The share of Hf replaced by Nb is varied until the lattice parameter a of HfC (rock salt) equals 4.577 Å to within 0.002 Å. Each run is a calculation with LDA in VASP 6.6.1. Calculations are available only at the following settings: 0, 6.25, 12.5 and 25 %.

The first run, at 6.25 %, gives 4.568 Å.

This is too low. Since a single run does not show in which direction to move, a second run is made at 0 %, giving 4.578 Å.

This is sufficiently close to 4.577 Å, and the search concludes at this point.

The setting at which the value would equal 4.577 Å exactly is, by interpolation, about 0.63 %.